I looked for the pressure that brings the maximum zone-centre phonon frequency without LO shift of AlBN2 (P-6m2) to 1270 cm⁻¹, within 1 cm⁻¹, using PBE+D3(BJ) in Quantum ESPRESSO and trying one setting after another. The settings open to us are 0, 1.5, 3 and 4.5 GPa, and no other values can be run.

The first setting was 3 GPa, with a result of 1262 cm⁻¹. This was below the target, but with only one run I could not tell which direction to take, so I tried 1.5 GPa next and got 1253 cm⁻¹. Drawing a straight line through the last two results puts the target at roughly 4.3 GPa. The closest setting I could use was 4.5 GPa, and there the result was 1270 cm⁻¹. Since this lies within the tolerance, the search was complete after three runs.

The runs I mentioned are gathered in the following table, in the same order as I ran them.

| pressure (GPa) | max. phonon at Γ, no LO shift (cm⁻¹) |
|---|---|
| 3 | 1262 |
| 1.5 | 1253 |
| 4.5 | 1270 |